Here 14 crystals that contain silver are checked one at a time for a shear modulus of 33.08 GPa, to within 1.00 GPa, using PBE in GPAW.

From earlier calculations, we already know the formation energy of every candidate. The table lists them.

```
candidate     structure  formation energy (eV/atom)
LiAg3Cl4           C2/m                       -0.78
Cs2InAgBr6        Fm-3m                       -1.25
LiAgBrCl         P4/mmm                       -1.04
MgAg3        Cu3Au type                       -0.17
TiAg          CsCl type                        0.12
Cs2CuAgO2          C2/m                       -0.86
Ba2AgAuBi2        P-3m1                       -0.74
Ag3I2Br           P-3m1                       -0.31
CeCuAgGe2         I-4m2                       -0.42
InAg3        Cu3Au type                       -0.04
SrAgSeCl         P4/nmm                       -1.42
LiCuAgTeS3I          P1                       -0.35
AlAgSeS      I2_12_12_1                       -0.69
NaLi4Ag3S4        P-43m                       -0.79
```

Among crystals that contain silver, a higher formation energy has mostly gone with a higher shear modulus in earlier results. That guides the choice here. The first candidate is AlAgSeS. Its shear modulus comes out at 18.62 GPa. That is below the target. A crystal with a higher formation energy should help, so MgAg3 (-0.17 eV/atom) is next, giving 27.37 GPa. Since the result is too low, we turn to TiAg, which has a higher formation energy (0.12 eV/atom). It gives 32.43 GPa. This is the crystal we were looking for, so the search stops here.